### Setting the volume per atom of BiSbSe3 (R3m) by adjustment of biaxial strain in the (0001) plane

Calculations with PBE+D3(BJ) in the unnamed plane-wave code are used to find the biaxial strain in the (0001) plane that brings the volume per atom of BiSbSe3 (R3m) to 27.33 Å³ within 0.02 Å³. Only the following settings can be evaluated: -0.5, 0, +0.5 and +1 %.

The first run, at 0 %, gives 27.21 Å³. At this stage the result is too low. It is known that stretching a crystal usually gives it more volume. The search therefore moves to +0.5 %, where the value is 27.34 Å³. The result agrees with the target of 27.33 Å³ within the tolerance, so no further runs are needed. For reference, interpolation between the runs gives about +0.462 % as the setting for exactly 27.33 Å³.